**Which pressure sets the change in volume per atom of ZrWO5 (I4mm) to a given value**

Calculations with PBEsol in VASP were used to find the pressure at which the change in volume per atom of ZrWO5 (I4mm) is -4.117 %, within 0.200 %. The setting can only take the values 1.5, 3, 4.5 and 6 GPa.

The initial calculation at 4.5 GPa gives -3.406 %.

Above the target, and one run cannot tell which way to move. At 1.5 GPa: -1.164 %.

A straight line through the last two runs hits the target at about 5.5 GPa. The nearest available setting is 6 GPa, which gives -4.546 %.

The target of -4.117 % falls between the results for 4.5 GPa and 6 GPa, which are adjacent settings, and both miss it by more than the tolerance. Best available: 6 GPa, giving -4.546 %. A straight line between the two reaches the target near 5.4 GPa.